## Finding a target density of states near the Fermi level among crystals that contain aluminium

We calculate the density of states near the Fermi level of 13 crystals that contain aluminium one after another, with PBE in CP2K, until one lands within 0.02 states/eV per atom of 0.35 states/eV per atom.

Earlier calculations supply the mean nearest-neighbour distances listed here for all candidates.

| candidate | structure | mean nearest-neighbour distance (Å) |
|---|---|---|
| Ti2Al5Ni | P2 | 2.7023 |
| Al5PtW2 | P4/mmm | 2.7302 |
| Al3Cu2Pt | Fmm2 | 2.4709 |
| Ti3Al3Ru2 | Pmm2 | 2.6298 |
| TiAlWMo | F-43m | 2.7350 |
| AlBSbN | Pmm2 | 1.9052 |
| La2AlAs3 | P-6m2 | 2.9524 |
| Al3Cu | Cmmm | 2.7505 |
| YAl2 | cubic Laves | 2.9424 |
| TaAlB4 | Pmmm | 1.9581 |
| Al4CuAg | Cmmm | 2.5558 |
| AlGa2SbN4 | P-42m | 1.9976 |
| AlW3 | Immm | 2.6847 |

Earlier results for crystals that contain aluminium show a trend: the mean nearest-neighbour distances and densities of states near the Fermi level mostly rise together. This trend steers the choice of the next candidate. The first candidate is La2AlAs3, with a density of states near the Fermi level of 0.44 states/eV per atom. The value is too high. Next comes Al3Cu, with a smaller mean nearest-neighbour distance of 2.7505 Å, and it gives 0.35 states/eV per atom. This crystal meets the target of 0.35 states/eV per atom. The search ends after two runs.